**Search over biaxial strain in the (0001) plane for a target density in GeTe (R3m)**

At which biaxial strain in the (0001) plane does the density of GeTe (R3m) come to 5.879 g/cm³, within 0.010 g/cm³? PW91 calculations in GPAW were used to find out. No runs could be made outside the settings -2, -1, 0, +1 and +2 %.

At 0 %, the initial run yielded 5.942 g/cm³. Because stretching a crystal usually lowers its density, and because the value so far was too high, the search continued with +2 %. This run gave 5.821 g/cm³. A linear estimate from the last two results put the target at about +1.0 %. The run was made at +1 %, the closest setting, and gave 5.881 g/cm³. This was within the tolerance, and the search ended after three runs.

A complete log of the runs, in order of execution, follows.

| strain (%) | density (g/cm³) |
|---|---|
| 0 | 5.942 |
| 2 | 5.821 |
| 1 | 5.881 |